Films that contain tin: locating a crystal with a chosen surface energy

We search 10 films that contain tin for a surface energy of 1.534 J/m². The tolerance is 0.050 J/m². Candidates are calculated one after the other with r2SCAN in VASP.

The table lists the mean nearest-neighbour distance of each candidate, taken from earlier calculations.

| candidate | crystal structure | film | mean nearest-neighbour distance (Å) |
|---|---|---|---|
| SnSe(110) | rock salt | 6.3 Å | 2.92 |
| Ni3Sn(0001) | P6_3/mmc | 4.2 Å | 2.47 |
| Mg2PtSn(0001) | P6_3/mmc | 8.4 Å | 2.71 |
| ZnSnSb2(110) | I-42d | 4.4 Å | 2.67 |
| Sn3TeSeS(11-20) | P3m1 | 4.2 Å | 2.73 |
| SnAs(110) | rock salt | 8.1 Å | 2.72 |
| CuAgAu2Sn2(001) | Immm | 20.3 Å | 2.78 |
| PbSnS2(010) | Amm2 | 10.2 Å | 2.58 |
| Ge2SnN4(010) | P2_1/m | 6.4 Å | 1.82 |
| PtSnSe(001) | P2_13 | 9.5 Å | 2.50 |

In earlier results for films that contain tin, a lower surface energy mostly comes with a larger mean nearest-neighbour distance. Candidates are chosen with this in mind.

The first candidate is CuAgAu2Sn2(001). Its surface energy comes out at 0.743 J/m². Below the target, the search moves to a smaller mean nearest-neighbour distance and takes Ni3Sn(0001) (2.47 Å). This gives 1.512 J/m². The result is close enough to 1.534 J/m², so this is the crystal looked for.